Calculations with LDA in SIESTA are used to find the strain along [0001] under uniaxial stress at which NaLiNb2O6 (R3) has a band gap of 3.06 eV, to within 0.01 eV. The calculations used crystal structures that had been relaxed beforehand with PBE. At settings other than -3, -1.5, 0, +1.5 and +3 %, no runs could be done.

We start at 0 %, which gives 3.09 eV. The value is too high. Since a single run does not show the direction, a second run follows at -1.5 %, giving 3.06 eV. This is within the tolerance, so the search ended after two runs.